For Ni3Si (Cu3Au type), the pressure is to be found at which the lattice parameter a equals 3.458 Å to within 0.002 Å. The question is answered by calculations with PBEsol, using SIESTA. No settings other than 0, 2.5, 5 and 10 GPa were considered in the calculations.

A first run is made at 0 GPa. It gives 3.470 Å. The next run used 2.5 GPa, which gave 3.458 Å. This setting was chosen on the side indicated by physics, since pressure usually shortens the lattice parameters and the preceding value was too high. This value lies within the tolerance, so the search was concluded after two runs.